In this part we want to find the pressure at which the minimum direct gap of NaScHf2O6 (Pmm2) reaches 3.45 eV, within 0.01 eV. To answer this we ran calculations with PBEsol in GPAW 26.7.0. Only the settings 0, 1.5, 3 and 4.5 GPa were possible for the runs.

The run at 0 GPa comes out at 3.41 eV. The value from the first run, at the extreme setting, was too low. With only one direction left to go, we moved on to 3 GPa. This run gave 3.48 eV.

Following a straight line through the two latest points, the target should be at roughly 1.7 GPa. At 1.5 GPa, the closest setting available, we get 3.45 eV. That is within the tolerance, so the search stops here.

Below is a table of all the runs mentioned above, kept in the order in which they were run.

```json
[
  {"pressure (GPa)": 0, "minimum direct gap (eV)": 3.41},
  {"pressure (GPa)": 3, "minimum direct gap (eV)": 3.48},
  {"pressure (GPa)": 1.5, "minimum direct gap (eV)": 3.45}
]
```